The question here is at which pressure the volume per atom of Sr2NbInO6 (Fm-3m) reaches 13.692 Å³, within 0.030 Å³. We answer it with PBE calculations in VASP. The available settings are limited to 0, 1.5, 3 and 4.5 GPa.

At 1.5 GPa, the first calculation yields 13.897 Å³. Our current value is too high, and pressure lowers the volume per atom. The search therefore moves to 3 GPa, which gives 13.763 Å³. The last step went the right way but not far enough, so we go on to 4.5 GPa. It gives 13.636 Å³. The search ends without a match. The target of 13.692 Å³ falls between the results of the neighbouring settings 3 GPa and 4.5 GPa, yet both miss it by more than the tolerance. Of the two, 4.5 GPa comes closest with 13.636 Å³. Drawing a straight line between them puts the target at about 3.8 GPa.